The question is at which biaxial strain in the (0001) plane the mean nearest-neighbour distance of TaW2Mo3C6 (P3m1) reaches 2.2112 Å, within 0.0010 Å. I answer it with PET-MAD-S 1.6 calculations in UPET. My runs are limited to -0.75, 0, +0.75 and +1.5 %.

At 0 % the result is 2.1962 Å.

The value so far is too low. Since stretching a crystal usually moves its atoms apart, I moved to +1.5 %, which gave 2.2111 Å.

The result is within tolerance of the target, so no further runs are needed. Total: two runs.